This section describes how I searched for the thickness of a film with (11-20) faces at which the band gap of MgZnSe2 (P3m1) equals 2.327 eV within 0.030 eV, with calculations at the PBE level in GPAW. The structures used here are those obtained from an earlier relaxation with PBEsol. Only 4.1, 6.1, 8.2 and 10.2 Å can be used as settings.

A first run at 4.1 Å results in 2.934 eV. First run: an extreme setting, and the value is too high. There is nothing further out in that direction, so the search moves the other way. 8.2 Å gives 2.462 eV. The change was in the right direction but too small. Going further, to 10.2 Å, gives 2.344 eV. This meets the target: at 10.2 Å, the value is 2.344 eV.